**Finding the biaxial strain in the (010) plane that gives CaH2 (Pnma) the wanted mean nearest-neighbour distance**

Our question is this: which biaxial strain in the (010) plane brings the mean nearest-neighbour distance of CaH2 (Pnma) to 2.2824 Å, to within 0.0020 Å? To find out, we run calculations with PBE in the unnamed plane-wave code. Only the settings -2.4, -1.6, -0.8 and 0 % can be used for the runs, so we have to pick from this list.

Our first run is at 0 %. It gives 2.2912 Å. The value so far is too high. Since stretching a crystal usually moves its atoms apart, the next run uses -0.8 %, and it gives 2.2820 Å. Good, that lies within the tolerance of the target value. The search ends here.